## Finding the thickness of a film with (110) faces that sets the ionisation energy of GaP (zinc blende)

We look for the thickness of a film with (110) faces at which GaP (zinc blende) has an ionisation energy of 5.61 eV, within 0.01 eV. The runs use PBE in Quantum ESPRESSO 7.5. The search is limited to 3.9, 7.8, 11.7 and 15.6 Å. Runs at other settings are not possible.

Starting at 7.8 Å yields 5.38 eV. Below target. With only one run the direction is unclear, so we test 15.6 Å, which gives 5.31 eV. The last step went the wrong way. We go to the other side, to 3.9 Å, and get 5.60 eV. The result meets the tolerance. We stop here.